The pressure at which BaCaHf2O6 (Pmm2) reaches a target lattice parameter a

The task is to set the pressure so that the lattice parameter a of BaCaHf2O6 (Pmm2) is 4.06 Å, give or take 0.01 Å. We use PBEsol calculations in Quantum ESPRESSO. Only the following settings are possible for the runs: 0, 2, 4 and 6 GPa.

At 0 GPa, the first run gives 4.11 Å. The value so far is too high. We know that pressure usually shortens the lattice parameters. So the next run used 4 GPa. It gave 4.08 Å. Fitting a straight line to the last two runs, we expect the target at about 6.7 GPa. We run at 6 GPa, as close as we can get. The result is 4.06 Å. So the target of 4.06 Å is met within the tolerance. It took three runs.

The table below lists all runs in the order they were made.

<table>
<tr><th>pressure (GPa)</th><th>a (Å)</th></tr>
<tr><td>0</td><td>4.11</td></tr>
<tr><td>4</td><td>4.08</td></tr>
<tr><td>6</td><td>4.06</td></tr>
</table>